Looking among crystals that contain aluminium for a given transverse speed of sound

To find a crystal with a transverse speed of sound of 3.2 km/s, within 0.1 km/s, among 11 crystals that contain aluminium, we calculate the transverse speed of sound of the candidates one by one, with SCAN in VASP. The table below gives the volume per atom of the candidates, as found in earlier calculations.

| candidate | volume per atom (Å³) |
|---|---|
| Al4SbAs3 (P-43m) | 24.355 |
| AlAs (wurtzite) | 22.799 |
| Al2BAsP2 (I-4m2) | 17.996 |
| AlAs (zinc blende) | 22.807 |
| SrZrAl2O6 (P4/mmm) | 9.966 |
| Al2GaAsP2 (I-4m2) | 21.110 |
| Al2InAsP2 (I-4m2) | 22.773 |
| AlPd (CsCl type) | 13.938 |
| Al3SbAs2 (P3m1) | 24.911 |
| Al4Sb3As (I-42m) | 27.605 |
| AlSb (wurtzite) | 29.389 |

Earlier results for crystals that contain aluminium show that those with a larger volume per atom mostly have a lower transverse speed of sound, and this guides the choice.

The search begins with SrZrAl2O6, whose transverse speed of sound turns out to be 5.3 km/s. That is too high, so we turn to a crystal with a larger volume per atom: Al4SbAs3, whose volume per atom is 24.355 Å³. It gives 3.3 km/s. This is the crystal we were looking for, and the search ends here.